Aim: find the pressure at which SrCa5Li3Pt3 (Cm) has a mean nearest-neighbour distance of 2.751 Å, within 0.002 Å. Calculations with r2SCAN in the unnamed plane-wave code. The calculations can be done at 0, 0.5, 1 and 2 GPa and at no other settings.

Initial setting 0 GPa. Result: 2.766 Å. Current value: too high. Since pressure usually brings the atoms closer together, the next setting is 0.5 GPa. Result: 2.755 Å. Not yet far enough. Continuing in the same direction to 1 GPa gives 2.745 Å. Search ended without a match. The results for 0.5 GPa and 1 GPa, which are neighbouring settings, lie on either side of 2.751 Å, both outside tolerance. 0.5 GPa is closest at 2.755 Å. Interpolated setting for the target: about 0.70 GPa.

Each of the runs above appears in the following table, earliest first.

| pressure (GPa) | mean nearest-neighbour distance (Å) |
|---|---|
| 0 | 2.766 |
| 0.5 | 2.755 |
| 1 | 2.745 |